At which biaxial strain in its plane does the maximum zone-centre phonon frequency without LO shift of ZnIn2S4 (single layer) reach 357.2 cm⁻¹, within 0.6 cm⁻¹? This is determined by calculations with PBE in GPAW. No settings other than -2.4, -1.2, 0, +1.2 and +2.4 % were considered in the calculations.

The first run, at 0 %, gives 359.1 cm⁻¹. This is too high, and the direction cannot be told from one run, so a second run is made at -1.2 %, giving 363.9 cm⁻¹. The direction of the last step proved wrong, and the setting is changed to +1.2 %, on the other side. This gives 356.1 cm⁻¹. Although 357.2 cm⁻¹ is bracketed by the results for 0 % and +1.2 %, which are neighbouring settings, neither result is close enough to it. No finer setting is available. The best result is 356.1 cm⁻¹, for +1.2 %, and linear interpolation puts the target at about +0.8 %.

The following table lists every run described above, in the order of execution.

| strain (%) | max. phonon at Γ, no LO shift (cm⁻¹) |
|---|---|
| 0 | 359.1 |
| -1.2 | 363.9 |
| 1.2 | 356.1 |